### Finding the pressure that gives TiO2 (Fd-3m) the wanted band gap

Our question is this: which pressure brings the band gap of TiO2 (Fd-3m) to 3.38 eV, to within 0.01 eV? To find out, we run calculations with PBE in SIESTA 5.4.2. We can only run the calculations at the following settings: 0, 1.5, 3 and 4.5 GPa. Values in between are not available.

We start at 0 GPa and get 3.23 eV. Here is what we know so far: the first run used the end of the range, and its value is too low. The remaining settings all lie on one side of it. Trying 3 GPa next, we get 3.36 eV. Since the last step helped but fell short, the next run goes further, to 4.5 GPa. It gives 3.42 eV. The settings 3 GPa and 4.5 GPa are neighbours, and the target of 3.38 eV lies between their results, but neither result is within the tolerance. The closest is 3 GPa, with 3.36 eV. A straight line between the two results reaches the target at about 3.5 GPa.